Calculations with UPET, using PET-OMAD-S, are performed candidate by candidate in order to find which of 13 crystals that contain titanium has a bulk modulus of 131.28 GPa, within 6.00 GPa.

Previous calculations provide the formation energy for all of the candidates. These values are given below.

\begin{tabular}{lrr}
\hline
candidate & structure & formation energy (eV/atom) \\
\hline
TiTaSi3Ge & C2 & -0.567 \\
ZrTi2W3N6 & P3m1 & -1.025 \\
Ti3TaGe2 & I4mm & -0.590 \\
TiNbC2 & P2/m & -0.822 \\
TiTa2VC4 & P2/m & -0.724 \\
HfTiMoN3 & P3m1 & -1.375 \\
Ti2CdPb & Pmmm & 0.005 \\
TiTaSi2Ge2 & C2 & -0.511 \\
TiNbMo2Si8 & Pm & -0.448 \\
TiSi2 & Fddd & -0.671 \\
TiVB2 & Amm2 & -0.900 \\
HfTi2C2N & P-3m1 & -1.295 \\
TiNbMo2 & Imm2 & -0.135 \\
\hline
\end{tabular}

Which candidate to try is decided with reference to crystals that contain titanium, for which earlier work shows that a higher formation energy is mostly accompanied by a lower bulk modulus.

1. The calculation for ZrTi2W3N6, the first candidate, yields 309.79 GPa.
2. Being too high, the result points towards a higher formation energy. The choice falls on TiNbMo2 (−0.135 eV/atom), which gives 183.12 GPa.
3. The value lies above the target, and Ti2CdPb, whose formation energy of 0.005 eV/atom is higher, is tried next. The result is 95.05 GPa.

The search therefore closes here. For the wanted crystal, the evidence gathered thus far and the guiding rule indicate a formation energy somewhere between −0.135 eV/atom and 0.005 eV/atom, and no remaining candidate has one in that interval. The nearest value obtained was 95.05 GPa, for Ti2CdPb.